Tuning the maximum zone-centre phonon frequency without LO shift of CaTl (CsCl type) by shear strain between [001] and [110]

We seek the shear strain between [001] and [110] for which the maximum zone-centre phonon frequency without LO shift of CaTl (CsCl type) equals 137.88 cm⁻¹ within 0.50 cm⁻¹. The calculations are done with r2SCAN using the unnamed plane-wave code. Only the settings 0, +1.12, +2.25 and +3.38 % were available for the runs.

A first calculation at +3.38 % returns 141.50 cm⁻¹.

Since the first setting lies at one end of the range, a result that is too high leaves only one side open. The search moves to +1.12 %. This run gives 134.42 cm⁻¹.

The last two runs suggest, on a straight line, a setting of about +2.2 %. The closest available choice is +2.25 %, which gives 137.90 cm⁻¹.

The result falls within the tolerance. In total, the search took three runs.